Which of 13 point defects in crystals that contain carbon has a maximum gap near the Fermi level of 0.782 eV, within 0.100 eV? To answer this, we calculate the maximum gap near the Fermi level with HSE06 in the unnamed code, one candidate at a time. For each candidate, the distance to the site's neighbours is known from earlier calculations:

```
candidate,crystal structure,defect,mean distance to neighbours (Å)
MgCN2,P6_3/mmc,12.5% B,1.321
AgCSN,Pnnm,"Sb-doped, cell of 64 atoms",2.107
AgBC4N4,P-43m,"P-doped, cell of 40 atoms",1.532
LiC2O2,C2/m,"Si-doped, cell of 50 atoms",1.551
C,diamond,"Co-doped, cell of 54 atoms",1.734
CuCSN,R3m,6.25% Cd,2.341
Sc4C3,I-43d,"Pb-doped, cell of 28 atoms",2.325
Al6C3N2,R-3m,"Zn-doped, cell of 44 atoms",2.094
Y2CN2O2,P6_3/mmc,"Si-doped, cell of 42 atoms",1.566
Al4CO4,Cmc2_1,12.5% S,2.191
CN,Pnnm,"Se-doped, cell of 64 atoms",1.912
SiC2N4,Pn-3m,"Ge-doped, cell of 56 atoms",1.617
Al4C3,R-3m,"Fe-doped, cell of 49 atoms",1.918
```

Earlier results for point defects in crystals that contain carbon show that those with a larger distance to the site's neighbours mostly have a smaller maximum gap near the Fermi level, and this guides the choice of candidates.

Our first choice is Si-doped LiC2O2, and its maximum gap near the Fermi level turns out to be 3.014 eV. This is above the target. A larger distance to the site's neighbours should help. Zn-doped Al6C3N2 has a distance to the site's neighbours of 2.094 Å, and its result is 0.785 eV. That is close enough to 0.782 eV, and the search ends with this crystal.